**Search for the strain along [0001] under uniaxial stress that gives HfWN2 (P-6m2) a target Fermi velocity**

At which strain along [0001] under uniaxial stress does HfWN2 (P-6m2) have a Fermi velocity of 2.79 ×10⁵ m/s? A deviation of up to 0.01 ×10⁵ m/s is accepted. The search uses WC calculations run in ABINIT 10.8.3. Before these calculations, all structures were relaxed with PBE. Only the settings -2.4, -1.6, -0.8 and 0 % are available for runs.

A first run at 0 % gives 2.68 ×10⁵ m/s. Run 1 used the outermost setting. The value was below the target. Settings past this end do not exist. The search therefore continues inward with -1.6 %. This run gives 2.79 ×10⁵ m/s. This value is within the tolerance around the target of 2.79 ×10⁵ m/s. The search is complete after two runs.